I want the share of Al replaced by Ga at which the volume per atom of AlAgSe2 (P-4m2) reaches 24.72 Å³, within 0.02 Å³. I calculate it with r2SCAN in the unnamed plane-wave code. The available settings are 0, 33.3, 66.7 and 100 %, and nothing in between.

At 100 % the result is 24.83 Å³. I started at one end of the available settings and the value was too high. Every remaining setting lies on one side. With 33.3 % the value is 24.67 Å³. Drawing a straight line through the last two results, I expect the target at about 54 %. At 66.7 %, the nearest setting, the result is 24.75 Å³. Neither 33.3 % nor 66.7 % is within the tolerance, although the target falls between their results. Closest: 66.7 %, giving 24.75 Å³. Linear interpolation puts 24.72 Å³ at about 54 %.